## Finding the share of Mg replaced by Ca at which MgHgO2 (R-3m) reaches a target volume per atom

At which share of Mg replaced by Ca does the volume per atom of MgHgO2 (R-3m) reach 16.129 Å³, within 0.200 Å³? We answer this with HSE06 calculations in the unnamed plane-wave code. The choice is limited to 0, 33.3, 66.7 and 100 %. A run at a setting in between is not possible.

We start at 0 %. The result is 13.429 Å³. We started at an extreme setting. The value there is too low. This leaves settings on one side only. Next comes 33.3 %, with a result of 14.654 Å³. Fit a straight line to the last two points. It predicts the target at about 73 %. So we try 66.7 %, which gives 16.021 Å³. It is within the tolerance. So three runs were enough to reach the target.